I searched 15 crystals that contain fluorine for a band gap of 3.6 eV, allowing 0.2 eV either way, calculating one candidate at a time with LDA in FLEUR MaX-R8.1. All structures come from an earlier relaxation with PBEsol, and I used them as they were.

The table below gives the known mean atomic mass of every candidate.

\begin{tabular}{lr}
\hline
candidate & mean atomic mass (u) \\
\hline
LuF3 (P-3m1) & 58.0 \\
KCdF3 (cubic perovskite) & 41.7 \\
InOF (R-3m) & 49.9 \\
SrZnAsF (P4/nmm) & 61.7 \\
CaMg3F8 (Pm-3m) & 22.1 \\
LaSF (P4/nmm) & 63.3 \\
RbKMg2F6 (P4/mmm) & 28.7 \\
NbPF (Cmmm) & 47.6 \\
BaIF (P4/nmm) & 94.4 \\
Zr3PbO4F6 (Fm-3m) & 47.1 \\
BaCuSF (P4/nmm) & 63.0 \\
K2AlF5 (P4/mmm) & 25.0 \\
Cs2AlAgF6 (Fm-3m) & 51.5 \\
Ca2Mg2OF6 (Pmmn) & 23.5 \\
BaCa2F6 (P-3m1) & 36.8 \\
\hline
\end{tabular}

For crystals that contain fluorine, the earlier data suggest a pattern: the mean atomic mass and the band gap mostly move in opposite directions. So when I needed a smaller band gap, I looked at candidates with a higher mean atomic mass. The search began with RbKMg2F6, which gave a band gap of 7.0 eV. Since the result was too high, the next candidate needed a higher mean atomic mass. I chose LuF3, with 58.0 u, and got 6.4 eV. To bring the value down, I turned to a crystal with a higher mean atomic mass. That was BaIF, at 94.4 u, which gave 3.7 eV. Since this result is within the tolerance, I stopped here. This is the crystal the search was for.